For 17 films that contain sulfur, the ionisation energy is computed one by one with LDA using CP2K 2026.2, until a value of 5.00 eV within 0.07 eV is found. The crystal structures were relaxed beforehand with r2SCAN. The band gap of each candidate is known from earlier calculations and is listed in the following table.

| candidate | crystal structure | film | band gap (eV) |
|---|---|---|---|
| CdAg2SiS4(100) | I-42m | 11.0 Å | 1.03 |
| Zn2CdSeS2(100) | I-4m2 | 4.0 Å | 2.20 |
| Cd3SeS2(11-20) | P-3m1 | 3.9 Å | 0.94 |
| In3BiS6(010) | P2_1/m | 7.7 Å | 1.14 |
| MgCdS2(11-20) | P3m1 | 4.1 Å | 2.79 |
| LaSO(110) | Cmce | 10.7 Å | 1.69 |
| Sn2Pb3Se4S(11-20) | R3m | 8.5 Å | 0.87 |
| Cd5Te4S(11-20) | R3m | 6.8 Å | 1.46 |
| CsCSN(100) | Pnma | 12.3 Å | 3.91 |
| Ga4CdAs4S(11-20) | R3m | 6.0 Å | 0.57 |
| Zn2CdS3(110) | Cmc2_1 | 11.7 Å | 1.93 |
| Cd5Se4S(100) | Immm | 3.9 Å | 1.44 |
| Na3SbS4(001) | I-43m | 7.1 Å | 2.03 |
| MgS2(11-20) | R-3m | 9.8 Å | 0.80 |
| MnZnS2(11-20) | P3m1 | 5.8 Å | 0.64 |
| Cd2HgTe2S(010) | Imm2 | 6.7 Å | 0.75 |
| CdPbSeS(11-20) | R3m | 6.1 Å | 1.38 |

For films that contain sulfur, a higher ionisation energy has mostly been found together with a larger band gap in earlier results, and candidates are chosen on this basis.

The first candidate is Cd5Te4S(11-20), and its ionisation energy comes out as 5.54 eV. The value exceeds the target. Next, MgS2(11-20) is chosen for its smaller band gap (0.80 eV), and 4.99 eV is obtained. This crystal is accordingly taken as the one that was looked for, and no further crystals are examined.